For TiMn4Al8 (I4/mmm), the shear strain between [110] and [001] is varied until the mean nearest-neighbour distance reaches 2.505 Å within 0.002 Å, with each run calculated by SevenNet-0 in SevenNet. At settings other than 0, +2.25, +4.5 and +6.75 %, no runs could be done.

At +4.5 %, the first calculation gives 2.520 Å. Because the value is too high and one run gives no direction, a second calculation is done at +2.25 %. The result is 2.534 Å. The last two runs give a linear estimate of about +6.9 %. The nearest setting to this is +6.75 %, where the result is 2.506 Å. This meets the target within the tolerance, which ended the search.